For GaCuPCl (R3m), we search for the strain along [0001] under uniaxial stress that gives a band gap of 1.62 eV within 0.01 eV. The runs use PBEsol in SIESTA. Calculations are available only at 0, +1.5, +3 and +4.5 %.

Run one uses +4.5 % and gives 1.37 eV.

The search began at an end of the available settings. That result falls short of the target. The next candidate is +3 %, on the only side left. It yields 1.45 eV.

The last two runs suggest, by a straight line, about -0.2 %. The closest setting we can use is 0 %. It yields 1.62 eV.

This value is close enough to 1.62 eV. The search is complete after three runs.